### Finding the pressure that gives KNa3Ga6 (I4mm) a chosen lattice parameter a

Problem: find the pressure for which the calculated lattice parameter a of KNa3Ga6 (I4mm) lies within 0.01 Å of 5.86 Å. Method: LDA, in the unnamed plane-wave code. Only the following settings are available for runs: 0, 1.5, 3 and 4.5 GPa.

Starting at 3 GPa, we find 5.75 Å. The value so far is too low. Since pressure usually shortens the lattice parameters, the next setting should be 1.5 GPa. The run at 1.5 GPa gives 5.80 Å.

A straight line through the last two runs reaches the target at about -0.3 GPa. The nearest available setting is 0 GPa, which gives 5.86 Å. We have reached the target of 5.86 Å within the tolerance, which ends the search.